Among 9 crystals of two elements, we look for one with a density of states near the Fermi level of 0.64 states/eV per atom, to within 0.02 states/eV per atom. Candidates are calculated one after another with vdW-DF-C09 in SIESTA. The crystal structures had been relaxed with PBE+D3(BJ) beforehand. For each candidate, the mean atomic mass is already available:

| candidate | structure | mean atomic mass (u) |
|---|---|---|
| NbSe2 | P6_3/mmc | 83.6 |
| NaS2 | CdI2 type | 29.0 |
| TiTe2 | CdI2 type | 101.0 |
| HfTe2 | P6_3mc | 144.6 |
| ZrTe2 | CdI2 type | 115.5 |
| NbS2 | P6_3/mmc | 52.3 |
| HfTe2 | CdI2 type | 144.6 |
| YTe3 | Cmcm | 117.9 |
| NaS2 | P6_3/mmc | 29.0 |

The choice is guided by earlier results for crystals of two elements: in these, a higher mean atomic mass mostly comes with a lower density of states near the Fermi level.

1. For HfTe2 (CdI2 type), the first candidate, the calculated density of states near the Fermi level is 0.28 states/eV per atom.
2. The last result is too low, so the next candidate has a lower mean atomic mass: NbSe2, with 83.6 u. It gives 0.94 states/eV per atom.
3. A line through the last two points meets the target at a mean atomic mass of about 111.3 u. ZrTe2, with 115.5 u, lies closest and yields 0.32 states/eV per atom.
4. Fitting a straight line to the last two results gives a mean atomic mass of roughly 99.0 u. Of those left, TiTe2 (101.0 u) is nearest, and its value is 0.46 states/eV per atom.

After four runs, the search stops here. The rule and the results so far place the mean atomic mass of the wanted crystal between 83.6 u and 101.0 u. No untried candidate has a mean atomic mass in that range. The closest value came from TiTe2, with 0.46 states/eV per atom.